For MnFeCo3Ni3 (R-3m), we seek the biaxial strain in the (0001) plane that brings the in-plane stress to 2.572 GPa, allowing a deviation of 0.600 GPa. The values come from MACE 0.3.16 calculations with MACE-MPA-0. Calculations are available at -1.5, -0.75, +0.75 and +1.5 % and at no other settings.

A first calculation is made at −1.5 % and returns −6.518 GPa.

It is known that more stretching needs more tensile stress. Given a value that is too low, the search turns to +0.75 %, where the result is 2.821 GPa. With this result inside the tolerance, the search stops here, having taken two runs.